## Adjusting strain along [010] under uniaxial stress to reach a chosen transverse strain in Si5Ge6Sn (Pmm2)

Question: at which strain along [010] under uniaxial stress does the transverse strain of Si5Ge6Sn (Pmm2) reach 0.48 %, within 0.05 %? Calculations with SevenNet-0 in SevenNet are used to find out. Runs can be done only at -1.5, -0.75, +0.75 and +1.5 %.

First run at -0.75 %: 0.23 %. A crystal that is stretched in one direction usually shrinks across it. With the value too low, that points to -1.5 % as the next setting. Result: 0.47 %. This meets the target of 0.48 %. Search ends.